Finding a wanted minimum direct gap among crystals of four elements

Question: which of 15 crystals of four elements has a minimum direct gap of 2.98 eV, within 0.10 eV? The minimum direct gap is calculated with PBE+D3(BJ) in GPAW, one candidate at a time.

Known mean atomic mass of the candidates:

| candidate | structure | mean atomic mass (u) |
|---|---|---|
| HfTiN2Cl2 | Pmm2 | 54 |
| Rb2CaH2Cl2 | P4/mmm | 41 |
| Zr2Cd2P3Cl3 | C2/m | 61 |
| AlGaInP3 | P3m1 | 51 |
| Sc3SbTe3Se3 | Pm | 88 |
| CuSbP2Se6 | P-31c | 72 |
| W3MoSe2S6 | P3m1 | 83 |
| AlInSbAs | Pmm2 | 85 |
| YTaBr2Cl6 | P1 | 64 |
| Al4SbAsP2 | Pmm2 | 46 |
| AuBiAsI | R3m | 152 |
| AlGaInAs3 | P3m1 | 73 |
| Ga8Te2Se5S | Pm | 77 |
| BiSb3Te2Se4 | Pm | 115 |
| ZrHfSi2O8 | Amm2 | 38 |

Among crystals of four elements, those whose mean atomic mass is higher have mostly shown a smaller minimum direct gap in earlier results. The search uses this as a guide.

First up is Zr2Cd2P3Cl3, at 0.79 eV. The result is too low. Next comes ZrHfSi2O8, whose mean atomic mass is lower (38 u). It gives 3.05 eV. The result meets the target of 2.98 eV, which ends the search with this crystal.